The aim is to find the biaxial strain in the (001) plane at which Co3Ni3Pt2 (P-4m2) has a density of 13.322 g/cm³, to within 0.020 g/cm³. Calculations use PBEsol in VASP 6.6.1. We can run the calculation at -2, -1, 0, +1 and +2 %, but not at any other setting.

The search begins at 0 %, which gives 13.202 g/cm³. The current result is too low, and stretching a crystal usually lowers its density. The search accordingly continues with -2 % and obtains 13.429 g/cm³.

From the last two runs, a linear estimate gives -1.1 %. At -1 %, the closest available setting, the result is 13.316 g/cm³. With this, the target is met and the search is complete.